# Finding the biaxial strain in the (11-20) plane at which AlGa3AsP3 (R3m) reaches a set density

Which biaxial strain in the (11-20) plane brings the density of AlGa3AsP3 (R3m) to 4.211 g/cm³, within 0.010 g/cm³? Calculations with PBEsol, done in VASP, settle this. The available settings are -4.5, -3, -1.5 and 0 %. No other setting can be run.

At 0 %, the first run gives 4.035 g/cm³.

The value so far is too low. Since stretching a crystal usually lowers its density, the next setting is -3 %. It gives 4.205 g/cm³. This is within the tolerance. The search ends.